The study searches 14 crystals that contain calcium for one with a band gap of 1.13 eV, within 0.20 eV. We compute the band gap for one candidate after another, using r2SCAN in the unnamed code. We take the crystal structures as relaxed with PBEsol and do not relax them again.

The table lists the mean atomic mass of each candidate, which is already known.

| candidate | structure | mean atomic mass (u) |
|---|---|---|
| CaZn5CdPd5 | P3m1 | 84.29 |
| Ca2In3As3 | P4mm | 81.17 |
| CaSb2 | Cmcm | 94.53 |
| Ca2BrF3 | R3m | 36.18 |
| Sr2CaF6 | Immm | 36.59 |
| Ca2TiMn2O8 | C2/m | 28.15 |
| SrCaPt3O8 | R3m | 64.69 |
| SrCaRu2O6 | I-42m | 42.58 |
| Ca2NCl | R-3m | 32.40 |
| BaCaZr2O6 | P4/mmm | 45.59 |
| CaZn5CdNi5 | P3m1 | 64.40 |
| CaMnBiBr | Pmm2 | 95.97 |
| BaCaTi2O6 | P4/mmm | 36.91 |
| Ca5CdO6 | Cm | 34.07 |

The choice follows a trend in earlier results for crystals that contain calcium: a higher mean atomic mass usually comes with a smaller band gap.

We begin with CaSb2, which gives 0.00 eV.

Too low. The next candidate, CaZn5CdPd5, has a lower mean atomic mass (84.29 u) and yields 0.00 eV.

The value falls short, so we move to SrCaPt3O8, with a lower mean atomic mass of 64.69 u. It returns 1.20 eV.

That matches the target of 1.13 eV, and the search stops after three runs.